One candidate at a time, the band gap of 11 crystals that contain mercury is calculated with HSEsol in the unnamed plane-wave code until one comes to 2.01 eV, within 0.08 eV. All calculations start from structures previously relaxed with PBE.

The mean atomic mass of each candidate is already known and is listed below.

```
candidate          mean atomic mass (u)
In2HgS4 (P-42m)                   79.78
HgZnTe2 (R3m)                    130.29
ZnHg2SeS2 (P3m1)                 101.61
Ga2HgS4 (P-42m)                   66.90
Al2HgS4 (P-42m)                   54.68
Sc2HgS4 (P-42m)                   59.82
Cu2HgSnS4 (I-4)                   71.83
CdHgTeSe (P3m1)                  129.89
SrHgPBr (Pmm2)                    99.77
Hg2PbSe2S (P-3m1)                133.06
Cd3Hg3Se5S (P3m1)                113.83
```

Earlier results for crystals that contain mercury show that those with a higher mean atomic mass mostly have a smaller band gap. This guides the choice. Starting with In2HgS4 gives a band gap of 1.82 eV. The result falls short of the target. Next is a crystal with a lower mean atomic mass, Cu2HgSnS4 (71.83 u), which gives 0.47 eV. With Cu2HgSnS4, the result went the wrong way, so the mean atomic mass is not all that counts. The search goes on from here. To bring the value up, Al2HgS4 is taken next, with a lower mean atomic mass of 54.68 u. It gives 2.37 eV. Linear estimate: mean atomic mass about 57.93 u. Nearest remaining candidate: Sc2HgS4, at 59.82 u. Result: 2.33 eV. This is too high, so the next candidate has a higher mean atomic mass: Ga2HgS4, with 66.90 u. It gives 2.06 eV. This crystal meets the criterion, so no further candidates are checked.